The search covers 11 zinc vacancies for a defect formation energy of 5.394 eV ± 0.100 eV. Each candidate is calculated separately with PBE in the unnamed plane-wave code. The outward shift of the neighbours of each candidate is known from earlier calculations and is listed below.

\begin{tabular}{lrrr}
\hline
candidate & crystal structure & defect & mean outward shift of neighbours (Å) \\
\hline
MgZn2Te3 & Pmm2 & Zn vacancy (site 2 of 3), cell of 23 atoms & -0.139 \\
Zn5CoO6 & Cm & Zn vacancy (site 2 of 5), cell of 35 atoms & 0.334 \\
ZnCdTe2 & R3m & Zn vacancy, cell of 27 atoms & -0.084 \\
MgZn2O3 & P2/m & Zn vacancy (site 3 of 3), cell of 47 atoms & 0.136 \\
ZnCd2S3 & Imm2 & Zn vacancy, cell of 29 atoms & 0.022 \\
ZnAlInO4 & R3m & Zn vacancy, cell of 48 atoms & 0.137 \\
Zn5Cd2O7 & R3m & Zn vacancy (site 2 of 5), cell of 41 atoms & 0.304 \\
Mg2Zn3O5 & R3m & Zn vacancy (site 2 of 3), cell of 29 atoms & 0.243 \\
Y2ZnPt & P4/mmm & Zn vacancy, cell of 31 atoms & -0.007 \\
Mg4Zn3O7 & C2/m & Zn vacancy (site 2 of 2), cell of 55 atoms & 0.141 \\
Zn7HgSe2S6 & Cm & Zn vacancy (site 5 of 7), cell of 31 atoms & -0.068 \\
\hline
\end{tabular}

In earlier results for zinc vacancies, the outward shift of the neighbours and the defect formation energy mostly rise together. A candidate with a larger outward shift of the neighbours is therefore expected to have a higher defect formation energy.

Starting with the Zn vacancy in MgZn2Te3, the calculated defect formation energy is 2.520 eV. The result is below target. Next is the Zn vacancy in Mg4Zn3O7, with a larger outward shift of the neighbours of 0.141 Å, giving 3.907 eV. The Zn vacancy in Zn5Cd2O7 follows, chosen for its larger outward shift of the neighbours of 0.304 Å. Result: 5.399 eV. That meets the target within the tolerance. This crystal is the one sought, and the search ends here.